### Tuning the minimum optical phonon frequency of SiGe (zinc blende) through the strain along [111] under uniaxial stress

At which strain along [111] under uniaxial stress does the minimum optical phonon frequency of SiGe (zinc blende) reach 449.85 cm⁻¹, to within 0.60 cm⁻¹? Calculations with Tersoff in LAMMPS answer the question. The available runs cover -2, -1, +1 and +2 % and nothing in between.

The search opens at -1 %, where the result is 448.13 cm⁻¹.

That is too low, and a single run does not show which way to go, so a second run follows at -2 %. It gives 449.63 cm⁻¹.

This result falls inside the tolerance, and the search stops here.